Steering the volume per atom of Ni (fcc) with the strain along [111] under uniaxial stress

The volume per atom of Ni (fcc) should come to 10.437 Å³, within 0.008 Å³. The question is which strain along [111] under uniaxial stress achieves this, and r2SCAN calculations in VASP settle it. Runs were possible at a fixed set of values, namely -1.5, -0.75, 0, +0.75 and +1.5 %.

The first run, at 0 %, gives 10.517 Å³.

The value stands too high at this point. Because stretching a crystal usually gives it more volume, the right move is clear. The search goes to -0.75 %. There it finds 10.475 Å³.

Following a straight line through the last two points leads to about -1.43 %. The nearest setting on offer is -1.5 %, and it yields 10.435 Å³.

This result is close enough to the target of 10.437 Å³. The search is over after three runs.